Question: which of the 14 crystals that contain iron reaches a Debye temperature of 338 K, within 6 K? It is answered by calculating one candidate at a time with PET-OMat-S in UPET 0.3.1.

The mean atomic mass of each candidate is already known:

| candidate | mean atomic mass (u) |
|---|---|
| HfMn3Fe3Si5Ge (P1) | 55.7 |
| Fe3Ni2 (Fmmm) | 57.0 |
| Ba2TaFeO6 (P4/mmm) | 60.7 |
| ScAlFe2O6 (R3) | 28.0 |
| Fe3Co2Ni6Pd (Pm) | 62.0 |
| MnFeCo9Pt (P3m1) | 69.7 |
| Mn2Fe3 (Fmmm) | 55.5 |
| Ti2AlFeO6 (R-3) | 27.5 |
| FeRuSb4 (P2_12_12) | 107.3 |
| Fe6CoPt (P4/mmm) | 73.6 |
| MnFe2Co (P4mm) | 56.4 |
| LiFe3Co3Ge4 (R3m) | 58.3 |
| CrFe3 (R-3m) | 54.9 |
| GaFe2N3 (Imm2) | 37.2 |

Earlier results for crystals that contain iron show that those with a higher mean atomic mass mostly have a lower Debye temperature. This guides the choice of the next candidate. Starting with GaFe2N3, the result is 498 K. Since the value is too high, the search moves to a higher mean atomic mass. The choice is Fe6CoPt (73.6 u), which gives 387 K. Too high. Next is FeRuSb4, chosen for its higher mean atomic mass of 107.3 u, and it gives 339 K. This is the crystal that was looked for, so the search ends here.